### Finding the right biaxial strain in its plane for a chosen electron affinity in Sb2S3 (single layer)

The goal is an electron affinity of 4.409 eV for Sb2S3 (single layer), give or take 0.008 eV. The question is what biaxial strain in its plane gets there. We use PBEsol calculations in VASP 6.6.1 to find out. Runs were possible at a fixed set of settings only. These were 0, +0.75, +1.5 and +2.25 %.

The first run is at 0 %. It gives 4.251 eV. The search began at an extreme setting. The result came out too low. Only settings on one side can raise it, so +1.5 % is next. The new value is 4.359 eV.

Draw a straight line through the last two points. It reaches the target near +2.19 %. At +2.25 %, the nearest option, the result is 4.407 eV. The value is within the tolerance. No further runs are needed.